Among 11 crystals that contain aluminium, we look for one whose net spin moment per atom equals 0.5 μB, within 0.1 μB, calculating one candidate after another with LDA in SIESTA 5.4.2. All calculations use structures relaxed beforehand with r2SCAN.

From earlier calculations, the density of states near the Fermi level of every candidate is already known:

```
candidate              DOS within 0.2 eV of the Fermi level (states/eV per atom)
TiAlFe2 (Heusler)                                                          0.910
AlCoAg (half-Heusler)                                                      1.830
Al2Ni2Cu3Pt3 (Pm)                                                          0.786
Al2Co3Ni2Cu3 (Pm)                                                          1.230
Mn6AlNi (Pm-3)                                                             1.808
Al2Ni2Cu3Ag3 (Pm)                                                          0.568
Al2CoRh (P4/mmm)                                                           0.417
Ti3Al2Ni2Cu3 (Amm2)                                                        1.041
Mn5Al4Ga (P4/mmm)                                                          1.155
AlCoCu (half-Heusler)                                                      0.911
TaAlCo2 (Heusler)                                                          0.930
```

Earlier results for crystals that contain aluminium show that those with a higher density of states near the Fermi level mostly have a larger net spin moment per atom. This guides the choice of the next candidate.

A calculation on Al2Ni2Cu3Pt3 opens the search and returns 0.1 μB.

This is too low, so the next candidate has a higher density of states near the Fermi level: Ti3Al2Ni2Cu3, at 1.041 states/eV per atom. It gives 0.0 μB.

The result for Ti3Al2Ni2Cu3 moves away from the target, against the rule of thumb, so the density of states near the Fermi level does not decide the outcome alone. The search continues. To bring the result up toward the target, we choose a higher density of states near the Fermi level: Al2Co3Ni2Cu3 with 1.230 states/eV per atom, giving 0.5 μB.

This meets the target of 0.5 μB, and the search stops after three runs.